### Tuning the formation energy of ZnSiAs2 (I-42d) by varying the share of As replaced by Sb

At which share of As replaced by Sb does the formation energy of ZnSiAs2 (I-42d) come to -0.17 eV/atom, within 0.01 eV/atom? This is found out here by a series of calculations with LDA, carried out in VASP 6.6.1. For this question, the settings at which runs can be carried out are 0, 25, 50, 75 and 100 %, and no others.

A value of -0.10 eV/atom is found in the first run, which is made at 25 %. The result is too high, but with only one run it is not known which way the setting should be changed. A second run is therefore made at 75 %, and 0.01 eV/atom is obtained. The last step went in the wrong direction, so the next run is made on the other side, at 0 %. It gives -0.17 eV/atom. The target is therefore met within the tolerance, and the search ends here after three runs.

The runs are collected in the following table in the order in which they were carried out.

\begin{tabular}{lr}
\hline
share replaced (\%) & formation energy (eV/atom) \\
\hline
25 & -0.10 \\
75 & 0.01 \\
0 & -0.17 \\
\hline
\end{tabular}